For AlBN2 (P3m1), we look for the biaxial strain in the (0001) plane that gives a volume per atom of 8.12 Å³ within 0.02 Å³, using PBEsol calculations in VASP. Runs are possible only at -0.75, 0, +0.75 and +1.5 %, and the search therefore stays within this set.

At 0 %, the first calculation yields 8.21 Å³. The current value is too high. Since stretching a crystal usually gives it more volume, the search moves to -0.75 %, which gives 8.11 Å³. The result meets the target of 8.12 Å³ within the tolerance, so the search stops here.